### Finding the biaxial strain in the plane normal to [001] that sets the volume per atom of BeS (zinc blende)

This search looks for the biaxial strain in the plane normal to [001] at which the volume per atom of BeS (zinc blende) comes to 13.80 Å³, within 0.03 Å³. Each run uses LDA in the unnamed plane-wave code. Only the values -3, -1.5, 0, +0.5, +1 and +2.5 % can be sampled in the calculations.

The search begins at +0.5 %, which gives 13.87 Å³. The value so far is too high. We know that stretching a crystal usually gives it more volume. The next run therefore used 0 %. It gave 13.79 Å³. The result is within the tolerance, so the search stops. In total we made two runs. Interpolation between the runs gives about +0.063 % for a value of exactly 13.80 Å³.